### Picking one of the crystals that contain silicon by its effective hole mass

The question was which of 11 crystals that contain silicon had an effective hole mass of 2.351 mₑ, within 0.090 mₑ. We calculated the effective hole mass one candidate at a time, with r2SCAN in GPAW 26.7.0. The crystal structures had been relaxed with PBE before these calculations.

The table shows the band gap of the candidates, as found in earlier calculations.

| candidate | structure | band gap (eV) |
|---|---|---|
| SnSiO4 | C2 | 3.143 |
| Si7Ge3 | Cm | 0.626 |
| Si11Ge | Cm | 0.790 |
| Li2ZnSiGeO6 | P2 | 3.959 |
| Li2ZnSi2O6 | P2 | 4.524 |
| Zr3Si5C8 | P3m1 | 1.039 |
| SiTeO4 | Cmmm | 0.539 |
| NbSi2BiO8 | I-4m2 | 1.231 |
| ZrSi5C6 | P3m1 | 1.156 |
| SiGeO4 | I4_1md | 3.384 |
| TiSiO4 | I4_1md | 2.037 |

We relied on a trend seen in crystals that contain silicon. Where the band gap was larger, the effective hole mass was mostly larger too. The next candidate was picked on that basis. A first calculation on SiGeO4 gave an effective hole mass of 1.323 mₑ. This was too low. We picked Li2ZnSi2O6, with a larger band gap of 4.524 eV. The result was 2.337 mₑ. This was the crystal we were looking for. The search stopped.